Here is our question. At which biaxial strain in the (0001) plane does the basal-plane product of resistivity and mean free path of Ru (hcp) reach 5.269 ×10⁻¹⁶ Ω m², within 0.030 ×10⁻¹⁶ Ω m²? We answer it with PBEsol calculations in the unnamed code. Only the following settings can be chosen for a run: 0, +1, +2 and +3 %.

At +2 %, the first calculation yields 5.325 ×10⁻¹⁶ Ω m². This value is too high. One run does not tell us which way to go. So we make a second run at 0 %, which gives 5.123 ×10⁻¹⁶ Ω m². A straight line through the two latest points crosses the target at roughly +1.4 %. So we go to +1 %, the nearest setting. This gives 5.187 ×10⁻¹⁶ Ω m². The search ends without a match. The target is 5.269 ×10⁻¹⁶ Ω m². It lies between the results for +1 % and +2 %, which are neighbouring settings. Neither result is within the tolerance. +2 % comes closest, with 5.325 ×10⁻¹⁶ Ω m². By linear interpolation, the target would be reached at about +1.6 %.

The next table repeats each run from the steps above. The rows follow the order of the runs.

| strain (%) | basal-plane product of resistivity and mean free path (×10⁻¹⁶ Ω m²) |
|---|---|
| 2 | 5.325 |
| 0 | 5.123 |
| 1 | 5.187 |